### Finding the thickness of a film with (001) faces that gives HfC (rock salt) a target mean nearest-neighbour distance

I wanted to find the thickness of a film with (001) faces at which HfC (rock salt) has a mean nearest-neighbour distance of 2.2064 Å, give or take 0.0030 Å, and used PBE in CP2K 2026.2 to get there. Runs are only possible at 4.6, 7, 9.3 and 11.6 Å, so I'll stick to those.

First I tried 9.3 Å. That gives 2.2691 Å. That is too high, and one run doesn't tell me which way to go, so I made a second run at 11.6 Å. It gives 2.2753 Å. That moves the value the wrong way, so I went to 4.6 Å instead. The result is 2.2066 Å. That falls inside the tolerance, and the search took three runs in total.

The table below lists all of these runs in the order I ran them.

```
thickness (Å)  mean nearest-neighbour distance (Å)
9.3                                         2.2691
11.6                                        2.2753
4.6                                         2.2066
```